# Matching of a target lattice thermal conductivity at 300 K within a set of crystals of space group P4/nmm

The task is to identify which of 10 crystals of space group P4/nmm has a lattice thermal conductivity at 300 K of 2.15 W/(m K) within 0.30 W/(m K). Candidates are calculated one after another with PBEsol, using VASP.

For all candidates, the mean atomic mass is available beforehand. The values are listed below.

```json
[
  {"candidate": "KMgAs", "mean atomic mass (u)": 46.1},
  {"candidate": "KMgBi", "mean atomic mass (u)": 90.8},
  {"candidate": "CaClF", "mean atomic mass (u)": 31.5},
  {"candidate": "LaSCl", "mean atomic mass (u)": 68.8},
  {"candidate": "NaMgSb", "mean atomic mass (u)": 56.4},
  {"candidate": "KMgSb", "mean atomic mass (u)": 61.7},
  {"candidate": "Al2GaN3", "mean atomic mass (u)": 27.6},
  {"candidate": "LiBeAs", "mean atomic mass (u)": 30.3},
  {"candidate": "KMgP", "mean atomic mass (u)": 31.5},
  {"candidate": "KLiS", "mean atomic mass (u)": 26.0}
]
```

Candidates were chosen with reference to earlier results for crystals of space group P4/nmm, which show that a higher mean atomic mass mostly goes with a lower lattice thermal conductivity at 300 K. The search is started with LaSCl, which gives 3.14 W/(m K). With the result above the target, KMgBi is selected next for its higher mean atomic mass of 90.8 u. This yields 2.39 W/(m K). As this value lies within the tolerance of the target, the search among the crystals was concluded with this candidate.